# A search among crystals of space group Pm for a given bulk modulus

The search covers 12 crystals of space group Pm, with a target bulk modulus of 49 GPa and a tolerance of 7 GPa. The bulk modulus of one candidate at a time is calculated with PBEsol in VASP 6.6.1.

The table lists the mean nearest-neighbour distance of the candidates, as obtained in earlier calculations.

| candidate | mean nearest-neighbour distance (Å) |
|---|---|
| Al3InAs2P2 | 2.408 |
| Mg3CdO4 | 1.993 |
| Ga4SeS3 | 2.338 |
| Bi3Sb | 3.023 |
| Zn2Cd2Se3S | 2.435 |
| RbNa3Li4O4 | 2.093 |
| Mg3Zn3W2N8 | 1.938 |
| ScAlGa2N4 | 1.929 |
| Si5SnC6 | 1.898 |
| Al2GaInSb2As2 | 2.535 |
| Si4GeSnN8 | 1.762 |
| Ga2In2SbAs2P | 2.484 |

In earlier results for crystals of space group Pm, the bulk modulus is mostly lower when the mean nearest-neighbour distance is larger. This relation is used to select the next candidate. Candidate 1 is Si5SnC6, and the result is 203 GPa. The result is too high. The next candidate, Bi3Sb, has a larger mean nearest-neighbour distance (3.023 Å) and gives 40 GPa. Too low. Moving to a smaller mean nearest-neighbour distance, the next candidate is Al2GaInSb2As2 (2.535 Å), with a result of 57 GPa. The search ends without a match. From the results so far and the rule that guided the search, the wanted crystal should have a mean nearest-neighbour distance between 2.535 Å and 3.023 Å, but none of the untried candidates lies in that interval. The closest result was that of Al2GaInSb2As2, at 57 GPa.